This record follows a search through 11 films that contain cadmium for an ionisation energy of 4.535 eV, within 0.050 eV. Each candidate is calculated in turn with PBE, using Quantum ESPRESSO. The atomic positions and cell shapes were taken from a prior relaxation with PBEsol.

For each candidate, the band gap from earlier calculations is as follows.

| candidate | crystal structure | film | band gap (eV) |
|---|---|---|---|
| Cd5Te2S3(110) | – | 10 Å, Te at the surface | 0.93 |
| Cd2BiAs(010) | – | 8 Å, Bi at the surface | 0.29 |
| MgZnCd2S4(11-20) | P3m1 | 10.0 Å | 2.15 |
| MgCdSe2(11-20) | R-3m | 7.9 Å | 0.60 |
| Cd2TeSe(11-20) | P3m1 | 13.3 Å | 1.17 |
| CdO(110) | zinc blende | 9.0 Å | 0.51 |
| CdTe(11-20) | wurtzite | 9.2 Å | 1.72 |
| ZnCd2Te2Se(11-20) | P3m1 | 8.8 Å | 1.45 |
| ZnCdHgS3(11-20) | P3m1 | 8.0 Å | 1.48 |
| CdPbSeS(11-20) | R3m | 8.0 Å | 1.61 |
| CdAs(010) | – | 8 Å, As at the surface | 0.70 |

For films that contain cadmium, earlier results suggest that a larger band gap usually comes with a higher ionisation energy, and the search follows this. The first candidate is ZnCd2Te2Se(11-20), whose ionisation energy comes out at 5.328 eV. The result lies above the target, so the search moves to a smaller band gap. CdAs(010), at 0.70 eV, gives 4.553 eV. The search therefore ends with this crystal.